Determination of the biaxial strain in the (001) plane at which AlF3 (ReO3 type) attains a target mean nearest-neighbour distance

The aim was to find the biaxial strain in the (001) plane for which the mean nearest-neighbour distance of AlF3 (ReO3 type) equals 1.805 Å to within 0.002 Å. To this end, vdW-DF-cx calculations were run with SIESTA 5.4.2. The accessible settings are restricted to -3, -2, -1 and 0 %, and no runs are possible at any other value.

A first calculation was made at -2 %, yielding 1.792 Å.

So far the result is too low. It is known that stretching a crystal usually moves its atoms apart. Accordingly, 0 % is chosen as the next setting, and 1.817 Å is obtained.

The last two results, joined by a straight line, place the target at about -1.0 %. At -1 %, the nearest setting available, 1.805 Å was obtained.

The tolerance is met, and the search is concluded with three runs in total.